Which of 11 crystals that contain aluminium has an elastic constant C11 of 109.8 GPa, within 10.0 GPa? We calculate the elastic constant C11 one candidate at a time with PBEsol in VASP 6.6.1.

For each candidate, we already know the formation energy from previous calculations. The table collects these values.

```
candidate,formation energy (eV/atom)
Li2AlPd (F-43m),-0.5100
Al3Ga2As4P (I-4m2),-0.4053
Al3CuAs2Te2 (P-4m2),-0.3504
Al2CuPt (P-6m2),-0.4402
ZrTaAl2 (P4/mmm),-0.3168
ZnAlSbTe (R3m),-0.2483
AlIn2SbP2 (I-4m2),-0.2013
AlIn4Sb5 (R3m),-0.0719
LaAl2BiO6 (Fm-3m),-2.8049
TiAlRu2 (Heusler),-0.7369
AlBP2 (P-4m2),-0.2457
```

Among crystals that contain aluminium, a higher formation energy mostly goes with a lower elastic constant C11, according to earlier results. This guides which candidate we try.

For LaAl2BiO6, the first candidate, we get 349.9 GPa. Too high, so we pick TiAlRu2, with a higher formation energy of −0.7369 eV/atom, and get 359.6 GPa. Contrary to the rule of thumb, the value for TiAlRu2 lies further off, so the formation energy is not the whole story. We need a lower result, so we take AlIn4Sb5, with a higher formation energy of −0.0719 eV/atom. The calculation gives 76.0 GPa. From the last two points, a straight line gave about −0.1512 eV/atom for the formation energy at the target. AlIn2SbP2, with −0.2013 eV/atom, was nearest among those left and gave 112.4 GPa. That makes this crystal the one we want, and we stop here.